The question: at which strain along [001] under uniaxial stress does the volume per atom of CoIrSi2 (P2_1) reach 12.199 Å³, within 0.008 Å³? We answer it with MACE-MPA-0 calculations in MACE. The setting is limited to a fixed set. It can take -2.4, -1.2, 0, +1.2 and +2.4 %, and nothing in between.

We start at 0 %. The result is 12.114 Å³. The current result is too low. We know that stretching a crystal usually gives it more volume. So we move to +1.2 %. The result there is 12.155 Å³. The linear estimate from the last two runs is about +2.5 %. We take +2.4 %, the closest available setting. The result is 12.201 Å³. This meets the target of 12.199 Å³. The search took three runs.